# Pressure required for a target lattice parameter a in GePbCO6 (P2)

Calculations with PBE in VASP 6.6.1 determine the pressure at which GePbCO6 (P2) has a lattice parameter a of 4.64 Å, to within 0.01 Å. Runs are available only at 0, 2.5, 5 and 7.5 GPa.

The first run, at 0 GPa, gives 4.83 Å.

Pressure usually shortens the lattice parameters. With the value too high, the next run uses 2.5 GPa and gives 4.73 Å.

By a linear estimate the target lies at about 4.8 GPa. The next run is at the nearest available setting, 5 GPa: 4.64 Å.

The result lies within tolerance. Total: three runs.